The target is a density of 6.530 g/cm³, with a tolerance of 0.200 g/cm³. We compute candidates from 12 crystals of three elements one after the other, using SevenNet-l3i5+D3(BJ) in SevenNet. The mean atomic mass is already known for every candidate. The table lists it:

```
candidate         mean atomic mass (u)
CdH6C2 (P2_1/c)                     16
Ti2SN2 (Cmc2_1)                     31
Sr3SiO (Pnma)                       61
Hf2SeS3 (P3m1)                      89
HfTi3O8 (Immm)                      38
NbNO (I4_1md)                       41
Sc3SbO6 (R3)                        35
YTaO4 (P2/c)                        56
Li2BiF5 (I4/m)                      40
TiPbBr6 (P312)                      92
Hg7Se2S5 (I-4m2)                   123
ZrTi3O8 (C222)                      30
```

For crystals of three elements, earlier results link a higher mean atomic mass with a higher density in most cases. The next choice relies on this. We start with ZrTi3O8. The calculation gives 4.076 g/cm³. Since the result is too low, we go to a higher mean atomic mass: Hf2SeS3, at 89 u, gives 6.547 g/cm³. With its value inside the tolerance around the target of 6.530 g/cm³, this crystal completes the search after two runs.